We want the pressure that brings the band gap of S (P3_221) to 1.018 eV, allowing 0.040 eV either way. Calculations with PBE+D3(BJ) in ABINIT settle this. Calculations are only available at the following settings: 0, 1.5, 3 and 4.5 GPa.

At 0 GPa, the first run gives 1.756 eV. A first run at the outermost setting gave a value that was too high. The only way to go from there is toward the other end, so we tried 1.5 GPa next and got 1.415 eV. Following a straight line through the last two runs, the target falls at about 3.2 GPa. So the next run is at 3 GPa, the nearest available setting, giving 1.190 eV. A linear estimate based on the last two runs gives about 4.1 GPa. The closest available choice is 4.5 GPa, which yields 0.997 eV. This is close enough to the target of 1.018 eV, and the search ends after four runs.